Which of the crystals that contain copper has the wanted Young's modulus

Candidates: 11 crystals that contain copper. Wanted: a Young's modulus of 145.8 GPa, tolerance 3.0 GPa. The Young's modulus is computed candidate by candidate with EAM in LAMMPS 22 Jul 2025.

For each candidate, the volume per atom is already known from earlier calculations. The values are:

```
candidate,structure,volume per atom (Å³)
AlNiCu2Ag,Pm,13.99
CuPtMo6,Pm-3,15.73
Cu5Ag3,I4/mmm,14.01
Co3Cu,C2/m,11.30
ZrTaCu2,P4mm,15.35
Cu2AgPt,R3m,13.85
Fe2NiCu4Pt,Amm2,11.71
CoCu,WC type,11.49
CoCu2,CdI2 type,11.59
Co9Cu5,P3m1,11.38
Ti7Al4Cu3,P4mm,16.22
```

For crystals that contain copper, earlier results link volume per atom and Young's modulus. A larger volume per atom mostly means a lower Young's modulus. The next candidate is chosen on that basis. AlNiCu2Ag is calculated first. It gives 84.5 GPa. That is too low. Next comes a crystal with a smaller volume per atom: Fe2NiCu4Pt, at 11.71 Å³. It gives 130.7 GPa. The result is below the target. Co3Cu has a smaller volume per atom (11.30 Å³) and is tried next. It gives 165.5 GPa. Linear estimate from the last two results: volume per atom of about 11.53 Å³. Nearest remaining candidate: CoCu, 11.49 Å³. Result: 159.9 GPa. The result is above the target. CoCu2 has a larger volume per atom (11.59 Å³) and is tried next. It gives 146.9 GPa. The target was 145.8 GPa. This crystal meets it. No further candidates are needed.